We wish to know the share of Ni replaced by Pd at which the lattice parameter b of NiPtSi2 (Pm) comes to 3.533 Å, give or take 0.003 Å. Calculations with PBEsol, carried out in VASP 6.6.1, will settle the question. Runs are available at 0, 25, 50, 75 and 100 % only, so the answer must be sought among these settings.

The opening run is made at 0 %, and it returns 3.478 Å. With the first run made at a limit of the range and its value too low, settings on only one side are left for consideration. 50 % is selected next. The result is 3.503 Å. The direction was correct but the distance too small, so 75 % comes next, giving 3.505 Å. We moved in the right direction but fell short, and the next run is therefore at 100 %. It yields 3.533 Å. This lies within the tolerance, so we are finished after four runs.